Suppose we need the density of Co3Ru2Si10 (R-3m) to be 5.450 g/cm³, within 0.010 g/cm³. We find the pressure that achieves this by calculating with AM05 in SIESTA at one setting after another. The calculations can only be run at the following settings: 0, 2.5, 5 and 10 GPa.

To start, we try 2.5 GPa, which gives 5.515 g/cm³. The result so far is too high. Since pressure raises the density, the next setting should lie on the side that corrects this, so we ran 0 GPa, which gave 5.444 g/cm³.

The value is within the tolerance, which completes the search after two runs. To reach 5.450 g/cm³ exactly, one would need about 0.21 GPa, as interpolation between the runs shows.